Calculations with LDA, run in SIESTA 5.4.2, are used here to find the biaxial strain in the (0001) plane that brings the mean nearest-neighbour distance of HfSn3Se6S2 (P3m1) to 2.6528 Å within 0.0010 Å. Not every setting is open to calculation. Runs can be carried out at -0.8, 0, +0.8 and +1.6 % only.

To begin with, a calculation at 0 % yields 2.6601 Å. It is well established that stretching a crystal usually moves its atoms apart. Given that the current value is too high, -0.8 % is the natural next choice, and it yields 2.6523 Å.

That meets the target within the tolerance, so no further runs are needed. Strictly, interpolation between the runs suggests 2.6528 Å is hit at about -0.749 %.